To find the share of La replaced by Y at which the lattice parameter a of LaAlO3 (cubic perovskite) comes to 3.7658 Å, give or take 0.0050 Å, I did a series of PBE runs in Quantum ESPRESSO. Runs are possible at 0, 25, 50, 75 and 100 % and at no other settings.

Starting at 0 %, I get 3.8169 Å. The next run uses 25 % and gives 3.7925 Å. I chose it because the first run, made at the extreme setting, gave a result that was too high, so only settings on one side were left. Drawing a straight line through the last two results puts the target near 52 %. So next is 50 %, giving 3.7677 Å. The target of 3.7658 Å is met within the tolerance, and the search stops.